Notes on strain along [0001] under uniaxial stress and the target uniaxial stress of InN (wurtzite)

Question: at which strain along [0001] under uniaxial stress does the uniaxial stress of InN (wurtzite) reach 1.6 GPa, within 0.2 GPa? Calculations with PET-OMat-S in UPET are used to find out. Calculations are limited to -1, -0.5, +0.5 and +1 %.

The first setting tried is +0.5 %, which gives 0.7 GPa. Current value too low. As more stretching needs more tensile stress, +1 % is the setting to try now. It gives 1.6 GPa. This meets the target of 1.6 GPa. Search ends.